**A crystal with the wanted minimum direct gap among crystals that contain bismuth**

Target: a minimum direct gap of 1.595 eV, within 0.090 eV, for one of 12 crystals that contain bismuth. Calculations are done one at a time with PBE+D3(BJ) in VASP. All calculations start from structures relaxed with PBE. For each candidate the table gives the mean atomic mass, which is known beforehand.

\begin{tabular}{lr}
\hline
candidate & mean atomic mass (u) \\
\hline
BiPO5 (Cc) & 45.71 \\
NaBiSeS (Pmn2\_1) & 85.75 \\
AlBiO4 (P3\_221) & 49.99 \\
Bi2SiO5 (Cmc2\_1) & 65.75 \\
AlBiO3 (R-3c) & 56.79 \\
CsBi (P2\_1/c) & 170.94 \\
Na3BiSe3 (P2\_13) & 73.55 \\
AlBiO3 (R3c) & 56.79 \\
InBiTeS2 (Imm2) & 103.10 \\
Ba2Cd2BiAsF2 (P4mm) & 102.67 \\
BiSeI (Pnma) & 138.28 \\
LiBiI4 (Imma) & 120.59 \\
\hline
\end{tabular}

Earlier results for crystals that contain bismuth show that those with a higher mean atomic mass mostly have a smaller minimum direct gap. This guides the choice.

Run 1 is BiPO5. Result: 2.172 eV. Since the value is too high, a crystal with a higher mean atomic mass is chosen next. This is Bi2SiO5, with 65.75 u, and it gives 2.702 eV. The result for Bi2SiO5 moved away from the target, against the rule of thumb. So the mean atomic mass is not all that counts. To bring the value down, LiBiI4 is chosen (mean atomic mass 120.59 u, higher). Result: 1.741 eV. Drawing a straight line through the two latest points gives a mean atomic mass of roughly 128.92 u. BiSeI, with 138.28 u, is nearest and yields 1.608 eV. It meets the target of 1.595 eV. This is the crystal sought.